The strain along [001] under uniaxial stress required for a given band gap of Bi2SeO2 (I4/mmm)

The question considered here is at which strain along [001] under uniaxial stress the band gap of Bi2SeO2 (I4/mmm) reaches 0.985 eV, to within 0.004 eV. It is answered by calculations with HSEsol in VASP 6.6.1. These calculations start from structures that had been relaxed with PBE. Only the settings -1.5, -0.75, 0, +0.75 and +1.5 % are accessible to calculation.

The search begins at 0 %, where the value obtained is 0.994 eV.

The value exceeds the target. One run alone does not indicate the direction of change, so a further run follows at +1.5 %, giving 1.032 eV.

Moving in the opposite direction, the next run is made at -0.75 %. It gives 0.973 eV.

Although the target of 0.985 eV is enclosed by the results for -0.75 % and 0 %, two neighbouring settings, both miss the tolerance. The best available setting is therefore 0 %, with 0.994 eV. By linear interpolation, the target would be reached at about -0.32 %.

The table below records each run in the sequence in which it was performed.

| strain (%) | band gap (eV) |
|---|---|
| 0 | 0.994 |
| 1.5 | 1.032 |
| -0.75 | 0.973 |